### Screening crystals that contain arsenic for a target minimum direct gap

Which of 11 crystals that contain arsenic has a minimum direct gap of 0.7 eV, within 0.1 eV? To find out, we calculate the minimum direct gap of one candidate after another with PBEsol in PySCF. The crystal structures used here had been relaxed beforehand with PBE.

Each candidate's mean atomic mass, which is known beforehand, is given below.

```
candidate    structure  mean atomic mass (u)
AlInAsP           Pmm2                    62
AlAs          wurtzite                    51
AlInAs2          P-4m2                    73
Al12Sb3As8P         Cm                    55
Al3InAs2P2        Fmm2                    51
Al5SbAs3P         Imm2                    51
Al2SbAs            R3m                    63
Al2InAs2P         Imm2                    58
Al2AsP           P-4m2                    40
Al3SbAs2         I-4m2                    59
AlIn3AsP3          R3m                    67
```

In earlier results for crystals that contain arsenic, crystals with a higher mean atomic mass were mostly found to have a smaller minimum direct gap. This is taken into account when selecting the next candidate. The first candidate is AlInAs2, and its minimum direct gap comes out as 0.4 eV. That is below the target, so we choose AlIn3AsP3, whose mean atomic mass of 67 u is lower. It gives 0.7 eV. It matches the target of 0.7 eV within the tolerance, and the search stops after two runs.